This search covers 13 crystals of space group P4/mmm. It seeks a net spin moment per atom of 0.91 μB (tolerance 0.05 μB) and calculates it with PBEsol in VASP for one candidate at a time. Earlier calculations give the following density of states near the Fermi level for the candidates.

| candidate | DOS within 0.2 eV of the Fermi level (states/eV per atom) |
|---|---|
| Fe2CoPd5 | 0.7 |
| MnZn2 | 0.8 |
| CrMoC2 | 0.6 |
| SrNi3O4 | 0.7 |
| Co2NiPt | 1.0 |
| GaInCo6N2 | 0.8 |
| CoPd | 1.2 |
| Nd2NiSnO6 | 0.7 |
| MnFe3Co2 | 1.0 |
| NiAg2Rh | 1.4 |
| Al3CoNi2 | 0.5 |
| La2NiSiO6 | 0.2 |
| Ca2VFeO6 | 0.3 |

Guide for crystals of space group P4/mmm, from earlier results: a higher density of states near the Fermi level mostly comes with a larger net spin moment per atom.

The search starts with SrNi3O4, which gives 0.21 μB. Too low, so next is Co2NiPt, with its higher density of states near the Fermi level (1.0 states/eV per atom). It comes out at 1.16 μB. Above the target. A lower density of states near the Fermi level is tried with MnZn2 (0.8 states/eV per atom), which gives 0.90 μB. That matches the target of 0.91 μB, so this is the crystal sought. The search ends after three runs.